This section describes a search among 13 crystals of space group R-3m for a longitudinal speed of sound of 3.517 km/s, with a tolerance of 0.200 km/s. Calculations are performed with PBE in CP2K 2026.2, one candidate at a time.

The following table lists the mean nearest-neighbour distance of every candidate, as known from earlier calculations.

```
candidate  mean nearest-neighbour distance (Å)
NaYF4                                     2.28
NaSbS2                                    2.83
SiC                                       1.76
NaInF4                                    2.22
Al2PN                                     2.24
Al2AsP                                    2.57
LiScS2                                    2.61
ScInN2                                    2.29
LiSbS2                                    2.74
Pb7Se3S4                                  3.04
Ge2SeS                                    2.76
NaScF4                                    2.15
ScCuTe2                                   2.90
```

Among crystals of space group R-3m, earlier results show that the longitudinal speed of sound is mostly lower where the mean nearest-neighbour distance is larger. The candidates are chosen with this in mind. The calculation of Ge2SeS is carried out first and gives 5.002 km/s. This result is above the target, so a crystal with a larger mean nearest-neighbour distance is taken next: ScCuTe2, whose mean nearest-neighbour distance is 2.90 Å. It gives 3.624 km/s. The target is thereby met within the tolerance, and this crystal is taken as the one looked for.